At which biaxial strain in the (001) plane does the volume per atom of BaSe (rock salt) come to 38.524 Å³, to within 0.070 Å³? This is answered here by MACE-MPA-0 calculations using MACE. The available settings are restricted to 0, +0.8, +1.6 and +2.4 %.

The first run, at 0 %, gives 37.079 Å³. Because stretching a crystal usually gives it more volume, a value that is too low indicates on which side the search should continue. Accordingly, +1.6 % is tried next, and 38.026 Å³ is obtained. On a straight line through the last two results the target lies near +2.44 %. This is approximated by +2.4 %, which gives 38.513 Å³. Agreement with the target within the tolerance is reached, and the search is closed, three runs having been made.